The goal is an in-plane Young's modulus of 89 N/m, within 4 N/m, among 11 sheets that contain bromine. The candidates are calculated one by one with PET-OMat-S in UPET 0.3.1. Below is the mean nearest-neighbour distance of every candidate as obtained in earlier calculations.

```
candidate  mean nearest-neighbour distance (Å)
Mg2IBr3                                 2.6849
YBrO                                    2.5574
Hf2BrN2Cl                               2.3591
CoBr2                                   2.5959
Zr2BrN2Cl                               2.3802
CuBr                                    2.4767
PbBr2                                   3.0814
BiBrO                                   2.6380
SbBrO                                   2.5676
SnPbBr4                                 3.0419
Ti2BrN2Cl                               2.2476
```

Earlier results for sheets that contain bromine show that those with a larger mean nearest-neighbour distance mostly have a lower in-plane Young's modulus, and this guides which candidate to try next.

The first candidate is YBrO, and its in-plane Young's modulus comes out as 104 N/m. That is too high, so a crystal with a larger mean nearest-neighbour distance is next: Mg2IBr3, whose mean nearest-neighbour distance is 2.6849 Å. It gives 15 N/m. Fitting a straight line through the two most recent results gives a mean nearest-neighbour distance of about 2.5789 Å, and the nearest remaining candidate, SbBrO at 2.5676 Å, yields 87 N/m. That meets the target: SbBrO gives 87 N/m, after three runs in total.